At what biaxial strain in the (001) plane does the mean nearest-neighbour distance of AlGa2InO6 (Cm) reach 1.9005 Å, within 0.0005 Å? Calculations with PBE in VASP answer this. Only a limited set of settings is available. It consists of -1.6, -0.8, 0, +0.8 and +1.6 %.

The search begins at 0 %, with a result of 1.8976 Å.

Here the result is too low. It is known that stretching a crystal usually moves its atoms apart. Following this, we try +0.8 %. It yields 1.9008 Å.

That is close enough to 1.9005 Å. The search stops after two runs.

For exactly 1.9005 Å, interpolation between runs gives about +0.725 %.